## Control of the volume per atom of InAlSb2 (P3m1) through the strain along [11-20] under uniaxial stress

At which strain along [11-20] under uniaxial stress does the volume per atom of InAlSb2 (P3m1) come to 32.070 Å³, within 0.020 Å³? We answered this with PBEsol calculations in VASP. Only -0.75, 0, +0.75 and +1.5 % are available as settings for the runs.

At +0.75 %, the result is 31.963 Å³. The current result is too low. Because stretching a crystal usually gives it more volume, the search moved to +1.5 %, which gave 32.072 Å³. The search stops here, since the result matches 32.070 Å³ within the tolerance. The exact value of 32.070 Å³ corresponds to about +1.486 %, interpolated between the runs.